Which of 9 crystals of space group C222 has a bulk modulus of 76.18 GPa, within 3.00 GPa? We calculate the bulk modulus with PET-OMAD-S in UPET, one candidate at a time. Each candidate already has a calculated volume per atom. The values are these:

```
candidate  volume per atom (Å³)
HfNb2Si6                   14.8
Ga6AsP5                    20.5
Ta2NbSi6                   14.3
HfMo2Si6                   14.0
Al8Cu3Pt                   14.9
HfTa2Si6                   14.8
NbV2Si6                    13.1
TiTa2Si6                   14.2
HfV2Si6                    13.6
```

The choice follows a trend seen in earlier results for crystals of space group C222. Those with a larger volume per atom mostly have a lower bulk modulus. The search begins with HfTa2Si6, whose bulk modulus is 163.97 GPa. The value is too high. Next comes Ga6AsP5, with a larger volume per atom of 20.5 Å³, and it gives 75.26 GPa. This crystal is the one the search looks for, and the search ends after two runs.